For Rh2Ir (CdI2 type), the aim is a volume per atom of 13.92 Å³, within 0.03 Å³, by adjusting the biaxial strain in the (0001) plane. Each run is calculated with PBE in GPAW. Calculations are available only at -2.4, -1.6, -0.8 and 0 %.

The first run, at 0 %, gives 14.24 Å³. The result is too high, and because stretching a crystal usually gives it more volume, the search moves to -0.8 %, where the value is 14.07 Å³. A linear estimate from the last two runs puts the target near -1.51 %. The closest setting available is -1.6 %, which gives 13.91 Å³. The search thus ends after three runs, the target of 13.92 Å³ being met within the tolerance.

The runs described above are listed below in the order in which they were made.

```
strain (%)  volume per atom (Å³)
0                          14.24
-0.8                       14.07
-1.6                       13.91
```